# Strain along [010] under uniaxial stress required for a target uniaxial stress in PdPt3Ge4 (Pm)

This search determines the strain along [010] under uniaxial stress that gives PdPt3Ge4 (Pm) a uniaxial stress of 1.124 GPa within 0.200 GPa. Each run is a PBE calculation in VASP. No runs can be made at settings other than -2, -1, +1 and +2 %.

The initial run is at +2 %. It gives 2.132 GPa. So far the result is too high. It is known that more stretching needs more tensile stress. This points to -1 % as the next setting, and it gives -1.060 GPa. A linear estimate based on the last two runs gives roughly +1.1 %. The next run uses +1 %, nearest to that, and yields 1.088 GPa. The value falls inside the tolerance, which ends the search.